The question is at which biaxial strain in the (0001) plane the volume per atom of HfSnSe2S2 (P3m1) reaches 24.4 Å³, within 0.1 Å³. Calculations with PET-MAD-S 1.6+D3(BJ) in UPET answer it. Calculations are available only at -4.5, -3, -1.5 and 0 %.

The first setting tried is -4.5 %. The calculation gives 22.8 Å³. The last value was too low. It is known that stretching a crystal usually gives it more volume. We therefore try -3 %. With this setting the result is 23.4 Å³. Drawing a straight line through the last two results gives about -0.5 % for the target. The nearest setting available is 0 %. It yields 24.4 Å³. The result falls inside the tolerance. The search is complete.

The following table collects every run described so far. The rows follow the order of the calculations.

```
strain (%)  volume per atom (Å³)
-4.5                        22.8
-3                          23.4
0                           24.4
```